The task is to locate the pressure at which PbF4 (I4/mmm) reaches a band gap of 1.32 eV, with a tolerance of 0.01 eV. Calculations were done with vdW-DF-cx in SIESTA. Runs are available only at 0, 2, 4 and 8 GPa.

Starting at 0 GPa yields 1.43 eV.

Too high at the extreme setting means every candidate left lies on one side of it. The next run uses 2 GPa and returns 1.38 eV.

A straight line through the last two runs reaches the target at about 4.4 GPa. The nearest available setting is 4 GPa, which gives 1.32 eV.

The result meets the target (1.32 eV) within tolerance. Search complete.